This example searches 10 crystals that contain aluminium for a longitudinal speed of sound of 6.89 km/s, within 0.10 km/s. Using UPET 0.3.1 with PET-MAD-S 1.6, we calculate the candidates one by one.

We begin with what is already known. Earlier calculations provide the volume per atom for every candidate, and these values are collected here.

| candidate | structure | volume per atom (Å³) |
|---|---|---|
| Al2PN | Pmc2_1 | 14.80 |
| Al2InSbP2 | P3m1 | 25.01 |
| Al2In2SbAs3 | Pm | 26.98 |
| AlGa2In3N6 | Cm | 13.19 |
| Al4SbAsP2 | R3m | 23.18 |
| AlInBAs3 | Cm | 20.97 |
| Al2CuAgTe4 | Aem2 | 29.20 |
| Al2GaInN4 | Pm | 11.85 |
| AlGa5As2P4 | P3m1 | 21.29 |
| TiTaAl6 | Cmmm | 15.60 |

In earlier results for crystals that contain aluminium, the volume per atom and the longitudinal speed of sound have mostly moved in opposite directions, so that a larger volume per atom usually means a lower longitudinal speed of sound. We follow this pattern when choosing the next candidate.

Our first choice is AlInBAs3, and its longitudinal speed of sound turns out to be 5.27 km/s. That is too low, so the next candidate should have a smaller volume per atom: Al2PN, at 14.80 Å³. It gives 9.11 km/s. Too high. TiTaAl6, with a larger volume per atom of 15.60 Å³, comes next. It yields 6.84 km/s. Since the result lies within the tolerance of the target, this is the crystal we were searching for.